We have 15 crystals that contain vanadium, and we want to find one with an elastic constant C11 of 122 GPa, within 20 GPa. The elastic constant C11 is calculated with PET-OMat-S in UPET, one candidate at a time.

Before we begin, it helps to look at the formation energy of each candidate. The values come from earlier calculations and are shown below.

```
candidate  structure  formation energy (eV/atom)
VHI         P6_3/mmc                       0.075
Ta2NbV3N6        P-6                      -1.082
V3Mn3Pb2       P-6m2                       0.258
Hf2Ti2VN5       I4mm                      -1.620
VCrP2          P-3m1                      -0.677
Ta2Nb2VN5      P-6m2                      -1.151
Zr2VCN2        P-3m1                      -1.205
LaVZn2        P4/mmm                       0.046
ZrNb4VN6        P3m1                      -1.074
TiV3W8         P-4m2                       0.341
TiV3Mn8        P-4m2                      -0.174
VCr4N5          R-3m                      -0.561
Ta4V6SiSn      P-3m1                      -0.194
TaVC2           R-3m                      -0.524
TaVCN         P4/mmm                      -0.783
```

Among crystals that contain vanadium, a higher formation energy mostly goes together with a lower elastic constant C11, as earlier results show. This gives us a useful hint for choosing the next candidate. Our first choice is Ta2NbV3N6, and the calculation gives 471 GPa. Since the value exceeds the target, the next candidate should have a higher formation energy. The calculation for V3Mn3Pb2, whose formation energy is 0.258 eV/atom, gives 132 GPa. This matches the target of 122 GPa, so this crystal is the one we were looking for. The search took two runs.